Tuning the strain normal to the plane of SrHF (half-Heusler) by biaxial strain in the (001) plane

I wanted to find the biaxial strain in the (001) plane at which SrHF (half-Heusler) had a strain normal to the plane of -1.05 %, to within 0.10 %, and ran LAK calculations in VASP 6.6.1 to find it. I was limited to runs at -1.5, -0.75, +0.75 and +1.5 %, so no intermediate settings were tried.

At -0.75 %, the first result was 0.52 %. With the result too high, I used the fact that a crystal that is stretched in a plane usually gets thinner across it to pick the side of the next step. +1.5 % gave -0.99 %. That matched the target of -1.05 % within the tolerance, so I stopped.